I wanted to find the share of P replaced by Sb at which GaInP2 (R3m) has a lattice parameter c of 20.32 Å, give or take 0.20 Å, and used PET-MAD-S 1.6 in UPET to get there. Keep in mind that I can only compute at 0, 25, 50, 75 and 100 %.

At 75 % the first calculation gives 21.64 Å. That is too high, and one run doesn't tell me which way to go, so I made a second run at 100 %. It gives 22.04 Å. Wrong direction. Going to 25 %, on the other side, gives 20.64 Å. The straight line through the last two results hits the target around 8 %. The closest setting is 0 %, and that gives 19.74 Å. Neither 0 % nor 25 % is within the tolerance, although 20.32 Å lies between their results and there is no setting in between. 25 % is the closest, giving 20.64 Å. Linear interpolation gives about 16 % for the target.